The aim is to find the biaxial strain in the (001) plane that brings the maximum zone-centre phonon frequency without LO shift of FeN (zinc blende) to 638 cm⁻¹, to within 1 cm⁻¹. Each run is a calculation with PBE in CP2K 2026.2. Calculations are available only at -2.4, 0, +1.2 and +2.4 %.

A first run at +1.2 % yields 619 cm⁻¹. The value is too low, and a single run does not tell which direction to take, so a second run follows at +2.4 %, giving 609 cm⁻¹. Drawing a straight line through the last two results puts the target near -1.1 %. The run is made at 0 %, the nearest available setting, and gives 624 cm⁻¹. By a linear estimate from the last two runs, the target lies at about -2.2 %. The closest setting that can be used is -2.4 %, and it gives 638 cm⁻¹. This meets the target of 638 cm⁻¹ within the tolerance, which ends the search.